For NiO (rock salt), we look for the biaxial strain in the (001) plane that gives a maximum atomic spin moment of 1.03 μB (within 0.01 μB). Calculations with PBEsol in FLEUR MaX-R8.1 will tell us. The answer must come from the settings we can actually run. Those are -2, -1, 0, +1 and +2 %, and only those.

The first run is at 0 %. It gives 1.00 μB. The result lies below the target. One run gives no direction, so we test +1 %. That gives 1.05 μB. None of the settings gives a result within the tolerance. The target of 1.03 μB is bracketed by the neighbours 0 % and +1 %. Of these, +1 % comes closest, with 1.05 μB. If we join the two results by a straight line, the target sits at about +0.6 %.